# Selecting among crystals that contain tungsten by formation energy

Among 16 crystals that contain tungsten, the one with a formation energy of −2.4545 eV/atom, within 0.1000 eV/atom, was sought by calculating one candidate after another with PBE in CP2K. For each candidate, the mean nearest-neighbour distance is already known from previous calculations and is shown below.

```json
[
  {"candidate": "ZrHf2W3N6 (P3)", "mean nearest-neighbour distance (Å)": 2.093},
  {"candidate": "CaMgWMoO8 (I-4)", "mean nearest-neighbour distance (Å)": 1.897},
  {"candidate": "Zr2V2WMo (C2/m)", "mean nearest-neighbour distance (Å)": 2.792},
  {"candidate": "CsW2Se6 (Fd-3m)", "mean nearest-neighbour distance (Å)": 2.688},
  {"candidate": "TaWN2 (Pmc2_1)", "mean nearest-neighbour distance (Å)": 2.200},
  {"candidate": "TaWMoP3 (R3)", "mean nearest-neighbour distance (Å)": 2.482},
  {"candidate": "W2SiC (R-3m)", "mean nearest-neighbour distance (Å)": 2.269},
  {"candidate": "W7Mo (P-4m2)", "mean nearest-neighbour distance (Å)": 2.605},
  {"candidate": "HfTa2W3C6 (Pm)", "mean nearest-neighbour distance (Å)": 2.181},
  {"candidate": "Nb3W (R-3m)", "mean nearest-neighbour distance (Å)": 2.827},
  {"candidate": "NbW7 (P-4m2)", "mean nearest-neighbour distance (Å)": 2.615},
  {"candidate": "ZrHfW2N4O4 (Cm)", "mean nearest-neighbour distance (Å)": 1.934},
  {"candidate": "VW2SiGe5 (Cm)", "mean nearest-neighbour distance (Å)": 2.647},
  {"candidate": "BaSrWMoO6 (P4mm)", "mean nearest-neighbour distance (Å)": 2.164},
  {"candidate": "TaCrWC (P-6m2)", "mean nearest-neighbour distance (Å)": 2.287},
  {"candidate": "TaW3 (Fm-3m)", "mean nearest-neighbour distance (Å)": 2.774}
]
```

Among crystals that contain tungsten, a larger mean nearest-neighbour distance has mostly gone along with a higher formation energy in earlier results, which served as a guide in this search.

Starting with VW2SiGe5, the calculation yields 0.0043 eV/atom. Being too high, the result leads to CaMgWMoO8, a candidate with a smaller mean nearest-neighbour distance of 1.897 Å. Its calculation gives −2.4419 eV/atom. This is the crystal that was sought, and the search ends here.